Of 9 crystals of space group P-6m2 that contain chlorine, I want the one whose formation energy is -0.37 eV/atom, within 0.06 eV/atom. Calculations with MS2 in GPAW 26.7.0 are done for one candidate at a time. The mean nearest-neighbour distance of each candidate is known from earlier calculations and is listed below.

```
candidate	mean nearest-neighbour distance (Å)
Be2GaN2Cl	1.9046
Li3BrCl2	2.5984
LuBe2N2Cl	1.9764
LaBe2N2Cl	2.0488
Be2InN2Cl	1.9624
Ag3BrCl2	2.7937
YBe2N2Cl	2.0022
Na3BrCl2	2.8475
K3BrCl2	3.1837
```

For crystals of space group P-6m2 that contain chlorine, those whose mean nearest-neighbour distance is larger have mostly had a formation energy that is lower, according to earlier results. That guides which candidate comes next.

The first candidate is Li3BrCl2, and its formation energy comes out as -1.80 eV/atom. Too low, so I pick Be2InN2Cl, whose mean nearest-neighbour distance is smaller at 1.9624 Å. Its result is -0.39 eV/atom. That matches the target of -0.37 eV/atom, and the search stops after two runs.